To find the pressure giving O (P4_2/mnm) a reflectance at 589 nm of 3.74 % (tolerance 0.10 %), a series of r2SCAN+D4 calculations was carried out in VASP. Structural relaxation was carried out separately, with HSE06+D3, before these values were calculated. The settings open to calculation are limited to 0, 2, 4, 6 and 8 GPa.

The first run, at 0 GPa, gives 2.19 %.

With the first result too low at an end of the range, only one side of the settings was left to try. Setting 4 GPa came next and yielded 3.77 %.

As this is within the tolerance around the target, the search ends.